### Sr2ZrRuO6 (I4/m): finding the pressure that gives the wanted lattice parameter a

Using PBEsol in VASP, I searched for the pressure at which Sr2ZrRuO6 (I4/m) has a lattice parameter a of 5.6172 Å, within 0.0030 Å. The available runs are at 0, 1.5, 3 and 4.5 GPa, and computing at any other setting was not possible.

A first run at 0 GPa yields 5.6358 Å.

Here the physics helps: pressure usually shortens the lattice parameters. With the current value too high, the search moves to 1.5 GPa, giving 5.6178 Å.

That is within tolerance of the target, so the search stops here.